**Screening of films that contain rubidium for a chosen ionisation energy**

To find which of 10 films that contain rubidium has an ionisation energy of 7.44 eV within 0.20 eV, I calculated the candidates one by one using VASP at the PBE level. The band gap of each candidate is known from earlier calculations and is listed in the following table.

```
candidate            crystal structure                     film  band gap (eV)
Rb3Bi(0001)                   P6_3/mmc                    5.8 Å           0.15
Rb2TiCl6(111)                    Fm-3m                   17.7 Å           2.21
Cs2RbTlI4(11-20)                     –  11 Å, Tl at the surface           3.49
CsRbI2(11-20)                     R-3m                    5.4 Å           3.71
CsRbGeF6(110)                    F-43m                   12.7 Å           5.81
Rb2PdC2(11-20)                   P-3m1                    5.5 Å           0.83
CsRbGa2S4(100)                      C2                   10.6 Å           2.47
Cs3RbNa2Au6Se6(010)                  –  11 Å, Na at the surface           1.41
RbAlO2(010)                     Pna2_1                    8.0 Å           2.76
RbKH2(11-20)                      R-3m                    8.3 Å           2.38
```

Earlier results for films that contain rubidium show that those with a larger band gap mostly have a higher ionisation energy, and I used this to guide the choice.

A first calculation for Rb2PdC2(11-20) gave 1.54 eV. The value was too low. CsRbGeF6(110) has a larger band gap (5.81 eV) and gave 8.09 eV. The value was too high. CsRbI2(11-20) has a smaller band gap (3.71 eV) and gave 5.41 eV. The search ended without a match. From the results so far and the rule that guided the search, the wanted crystal should have a band gap between 3.71 eV and 5.81 eV, yet none of the untried candidates falls in that range. The closest result was that of CsRbGeF6(110), at 8.09 eV.